Which of these 13 crystals that contain lead reaches a formation energy of -1.498 eV/atom? A miss of up to 0.100 eV/atom is allowed. We compute the formation energy of one candidate after another, using WC in SIESTA. The mean atomic mass is already known for every candidate. It is listed below.

| candidate | mean atomic mass (u) |
|---|---|
| Ca2TiPbO6 (Fm-3m) | 43.12 |
| Li2PbO2 (C2/c) | 50.62 |
| Si3Pb3N8 (Pm) | 58.42 |
| BaPbCl6 (R-3m) | 69.65 |
| BaCa2PbSe (P4/mmm) | 100.73 |
| Ba3Ti2PbO9 (Cmmm) | 57.26 |
| BaPbH6 (R-3m) | 43.82 |
| Cd2GePbAs4 (I-4) | 100.54 |
| Ge3SnPb2 (I-4m2) | 125.17 |
| SiPb2C (R3m) | 113.62 |
| Ca3PbO (Pm-3m) | 68.69 |
| BaSn2PbO6 (P4/mmm) | 67.79 |
| BaCa2PbS (P4/mmm) | 91.35 |

In crystals that contain lead, mean atomic mass and formation energy mostly move together. Those with a higher mean atomic mass tend to have a higher formation energy. We choose with this in mind. First up is BaCa2PbSe, with a result of -0.995 eV/atom. That is too high. So we pick a crystal with a lower mean atomic mass: BaCa2PbS, whose mean atomic mass is 91.35 u. It gives -1.150 eV/atom. A straight line through the last two results puts the target at a mean atomic mass of about 70.29 u. Of the candidates left, BaPbCl6 comes nearest, at 69.65 u, and it gave -1.477 eV/atom. That is the crystal we wanted. It took three runs.